Goal: a volume per atom of 10.2 Å³, within 0.7 Å³. Candidates: 14 crystals that contain yttrium. Method: MACE-MPA-0 in MACE, one candidate per run. Known in advance: the mean atomic mass of each candidate. Here it is:

| candidate | mean atomic mass (u) |
|---|---|
| YAl3N4 (R-3m) | 28.23 |
| YSc4GaN6 (P2/c) | 35.21 |
| Y2O3 (P4_2/mcm) | 45.16 |
| Cs2Y2S3O (Pm) | 69.48 |
| KYCo2O6 (P4/mmm) | 34.19 |
| YTiAl2O6 (P4/mmm) | 28.67 |
| YbYAl2O6 (P-3m1) | 41.19 |
| Lu2Y2S5O (C2) | 70.41 |
| Y2ScSb3 (Immm) | 98.01 |
| YTaSi2O8 (I-4m2) | 37.83 |
| Y2ScAu3O6 (C2/m) | 75.81 |
| YInGe2O7 (C2) | 41.91 |
| TbYAl4 (P6/mmm) | 59.29 |
| YMn2Ge2C (P4/mmm) | 59.34 |

Earlier results for crystals that contain yttrium show that a higher mean atomic mass mostly goes with a larger volume per atom. This guides the choice. We calculate YbYAl2O6 first. It gives 12.0 Å³. Since the result is too high, we choose a crystal with a lower mean atomic mass. This is KYCo2O6, at 34.19 u. Its result is 11.0 Å³. A straight line through the last two results reaches the target at a mean atomic mass near 28.59 u. The closest candidate still left is YTiAl2O6 (28.67 u), which gives 9.9 Å³. So YTiAl2O6 is the answer. Its value of 9.9 Å³ meets the target of 10.2 Å³.